At what strain along [100] under uniaxial stress does Rb2Sn2O5 (P4/mmm) have a uniaxial stress of 0.898 GPa, within 0.200 GPa? SevenNet-0 runs in SevenNet are used to find out. The available settings are -2.4, -1.2, +1.2 and +2.4 %, and nothing in between can be run.

At +2.4 %, the first result is 1.787 GPa. Current value: too high. It is known that more stretching needs more tensile stress. Accordingly, -1.2 % comes next and gives -0.707 GPa. Drawing a straight line through the last two results puts the target at about +1.1 %. The run at +1.2 %, the nearest setting, gives 0.787 GPa. Close enough to 0.898 GPa. The search stops after three runs.